Which of 9 crystals of space group C2/m has a formation energy of −0.4345 eV/atom, within 0.0800 eV/atom, is determined by calculating the formation energy for one candidate at a time with r2SCAN in the unnamed plane-wave code.

The table below lists the mean nearest-neighbour distance of each candidate, taken from earlier calculations.

\begin{tabular}{lr}
\hline
candidate & mean nearest-neighbour distance (Å) \\
\hline
AlGa2N3 & 2.06 \\
Co2Ni4Pt3 & 2.52 \\
Y2Si2O7 & 1.74 \\
Si4Sn & 2.39 \\
Rb2CuAuO2 & 2.19 \\
AlCuAg & 2.64 \\
NbW2Mo3 & 2.73 \\
HfW2SnS8 & 2.44 \\
Y2InCu3O6 & 1.92 \\
\hline
\end{tabular}

Among crystals of space group C2/m, a larger mean nearest-neighbour distance has mostly gone with a higher formation energy in earlier results. The choice of candidate is guided by this.

The search starts with AlCuAg, which gives −0.0522 eV/atom.

A smaller mean nearest-neighbour distance is sought because the last value is too high. The candidate Co2Ni4Pt3 (2.52 Å) is taken and gives −0.1124 eV/atom.

The last two results, joined by a straight line, point to a mean nearest-neighbour distance of about 1.88 Å. The candidate Y2InCu3O6, with 1.92 Å, lies closest and gives −2.1542 eV/atom.

From a straight line through the two most recent points, a mean nearest-neighbour distance of about 2.43 Å is expected to meet the target. Among those left, HfW2SnS8 (2.44 Å) is nearest, and its result is −0.8306 eV/atom.

For the target of −0.4345 eV/atom, the mean nearest-neighbour distance of the wanted crystal is placed between 2.44 Å and 2.52 Å by the results so far and the search rule. No remaining candidate was found in this range. Of the four runs made, the closest result was given by Co2Ni4Pt3, at −0.1124 eV/atom.